Task: determine the biaxial strain in the (0001) plane for which the density of MoSe2 (P6_3/mmc) equals 6.662 g/cm³ to within 0.020 g/cm³, using PET-MAD-S 1.6+D3(BJ) calculations in UPET. Calculations can only be run at the following settings: 0, +1.2, +2.4 and +3.6 %.

At 0 % the result is 6.781 g/cm³. So far the result is too high, and stretching a crystal usually lowers its density. This points to +1.2 %, where we obtain 6.665 g/cm³. The result agrees with the target of 6.662 g/cm³ within the tolerance, so no further runs are needed.